This search varies the biaxial strain in the (100) plane for W4Se5S3 (Cm). The target strain normal to the plane is 0.69 %, within 0.10 %. Each run is a calculation with CHGNet 0.3.0+D3(BJ) in the chgnet package. Calculations can be done at -1.5, -0.75, +0.75 and +1.5 % and at no other setting.

The search starts at +0.75 %. The result is -0.77 %.

The value is too low. We know that a crystal that is stretched in a plane usually gets thinner across it. So we move to -0.75 %. The result is 0.69 %.

This is close enough. The search stops.